This part of the work searches over biaxial strain in the (001) plane for GeBr4 (P2_1/c) until its density matches 3.802 g/cm³ to within 0.008 g/cm³, using CHGNet 0.3.0+D3(BJ) calculations in the chgnet package. Only 0, +1.5, +3 and +4.5 % are open to us as settings for the runs.

The first run, at 0 %, gives 3.914 g/cm³. Our current value is too high, and stretching a crystal usually lowers its density. That tells us which side to search, so the next setting was +3 %, giving 3.804 g/cm³. We are now within the tolerance of the target, so no further runs are needed. In total the search took two runs.